The target is a basal-plane Drude plasma energy of 4.75 eV for TiGa3 (I4/mmm), with a tolerance of 0.01 eV. The setting varied is the biaxial strain in the (001) plane. Each run uses PBEsol in the unnamed code. Calculations could be carried out at -0.5, 0, +0.5 and +1 % and at no other settings.

Run one is at 0 %, with a result of 4.81 eV. The value is too high. A single run cannot show the trend, so we also run at +1 %. That gives 4.69 eV. The last two runs suggest, on a straight line, a setting of about +0.50 %. The closest available choice is +0.5 %, which gives 4.75 eV. This value meets the target of 4.75 eV within the tolerance. The search is complete.